We want the maximum zone-centre phonon frequency without LO shift of AlInP2 (P-4m2) to be 417.9 cm⁻¹, give or take 0.7 cm⁻¹. The setting we change is the biaxial strain in the (001) plane. Each run is an r2SCAN calculation in the unnamed plane-wave code. Only a fixed set of settings can be run: -0.8, 0, +0.8 and +1.6 %.

The first try is at 0 %, and it gives 413.0 cm⁻¹. This is below the target. One point alone shows no direction, so we add a run at -0.8 %. It gives 417.6 cm⁻¹. That falls within the tolerance. We are done after two runs.